At which biaxial strain in the (001) plane does Rh (fcc) attain a volume per atom of 12.91 Å³, to within 0.02 Å³? This was determined from AM05 calculations performed with VASP 6.6.1. Calculations are available only at the following settings: -3, -2, -1 and 0 %.

The search started at 0 % with a result of 13.36 Å³. Because stretching a crystal usually gives it more volume, a value that is too high indicates on which side the target lies. The next run was therefore made at −1 % and yielded 13.21 Å³. A straight line through the last two runs reaches the target at about −3.0 %. The nearest available setting, −3 %, gives 12.92 Å³. With the target of 12.91 Å³ reproduced within the tolerance, the search is complete.